We want the density of GeO2 (rutile) to come to 6.39 g/cm³, give or take 0.01 g/cm³, and we look for the biaxial strain in the (110) plane that does this. Each run is a PBEsol calculation in the unnamed plane-wave code. Our choice is restricted to -2.25, -1.5, -0.75 and 0 %, because these are the only settings at which a run can be done.

At -1.5 %, the starting point, the result is 6.30 g/cm³.

The value so far is too low. Since stretching a crystal usually lowers its density, the next run uses -2.25 %, which gives 6.38 g/cm³.

Since this lies within the tolerance, we stop here.